Which of 11 crystals with the antifluorite structure has an elastic constant C11 of 393.9 GPa, to within 7.0 GPa? The elastic constant C11 is calculated with LDA in CP2K, one candidate at a time. Values of formation energy for the candidates come from earlier calculations and are given below.

```
candidate	formation energy (eV/atom)
Hg2Sn	0.095
Rb2Te	-1.025
Cu2C	0.936
Al2Ni	-0.454
Cd2Ge	0.142
Ca2Ge	-0.629
Zn2Ge	0.125
K2Te	-1.055
Na2Te	-0.916
Ca2Sn	-0.663
Al2Co	-0.301
```

In earlier results for crystals with the antifluorite structure, the elastic constant C11 was mostly higher where the formation energy was higher. This rule, limited to crystals with the antifluorite structure, informs the selection.

First candidate: Hg2Sn. It gives 48.4 GPa. Since the value is too low, Cu2C is chosen for its higher formation energy of 0.936 eV/atom. Its result is 392.4 GPa. That result meets the target of 393.9 GPa, and the search stops after two runs.